So for ZrTiH2 (Pmmm), we're looking for the strain along [010] under uniaxial stress where the Fermi velocity comes out at 2.879 ×10⁵ m/s, within 0.008 ×10⁵ m/s. The runs are AM05, done in SIESTA 5.4.2. The choices are 0, +1, +2 and +3 %. Those are the only settings we can run.

At 0 %, the result is 2.915 ×10⁵ m/s. That's our starting point. The first run used the extreme setting. Its value came out too high. That leaves one direction. We try +2 % and get 2.859 ×10⁵ m/s. The straight line through the last two results reaches the target near +1.3 %. So next is +1 %, the closest we have. That gives 2.897 ×10⁵ m/s. Between +1 % and +2 % there is nothing else to try. The target 2.879 ×10⁵ m/s lies between them, yet both results miss the tolerance. We report +1 %, with 2.897 ×10⁵ m/s, as the closest. A straight line between the two suggests +1.5 %.

This table collects the runs we just went through, in order.

| strain (%) | mean Fermi velocity (×10⁵ m/s) |
|---|---|
| 0 | 2.915 |
| 2 | 2.859 |
| 1 | 2.897 |